At which biaxial strain in the (0001) plane does the density of TaSiC2 (P3m1) reach 7.780 g/cm³, within 0.020 g/cm³? Calculations with PBEsol in VASP are used to find out. The accessible settings are limited to -1.6, -0.8, 0, +0.8 and +1.6 %.

The search begins at -1.6 %, which gives 8.118 g/cm³. The value so far is too high. Since stretching a crystal usually lowers its density, the next setting is 0 %. It gives 7.947 g/cm³. The last two runs, joined by a straight line, meet the target near +1.56 %. Of the available settings, +1.6 % is closest. It gives 7.789 g/cm³. The search ends here, after three runs. The result is within the tolerance.